Share of S replaced by Se as a handle on the lattice parameter a of ZnHgSnS4 (I-4)

At which share of S replaced by Se does the lattice parameter a of ZnHgSnS4 (I-4) come to 5.654 Å, within 0.010 Å? Calculations with PBEsol in GPAW 26.7.0 answer this. For this exercise, the available settings are limited to 0, 25, 50, 75 and 100 %.

The first run, at 0 %, gives 5.595 Å.

Since the starting setting was an extreme one and its result came out too low, the search can only move in one direction. Trying 25 % gives 5.650 Å.

The target of 5.654 Å is now met within the tolerance, and the search is complete.